# Finding the biaxial strain in the (0001) plane that gives Pt3Pb2TeS (R3m) the wanted strain normal to the plane

Goal: the biaxial strain in the (0001) plane that brings the strain normal to the plane of Pt3Pb2TeS (R3m) to 1.4 %, within 0.1 %. Each run is a calculation with PET-MAD-S 1.6 in UPET. The calculations can be set up at -1.5, -0.75, +0.75 and +1.5 %, and at no other settings.

At +0.75 % the result is -0.4 %. So far the result is too low. It is known that a crystal that is stretched in a plane usually gets thinner across it. That points to -0.75 % as the next setting, and it gives 0.7 %. From the last two runs, a linear estimate gives -1.70 %. The closest setting available is -1.5 %, and it gives 1.4 %. The target of 1.4 % is now met within the tolerance, so the search ends after three runs.

Below is the full list of these runs, in the order in which they were run.

```
strain (%)  normal strain (%)
0.75                     -0.4
-0.75                     0.7
-1.5                      1.4
```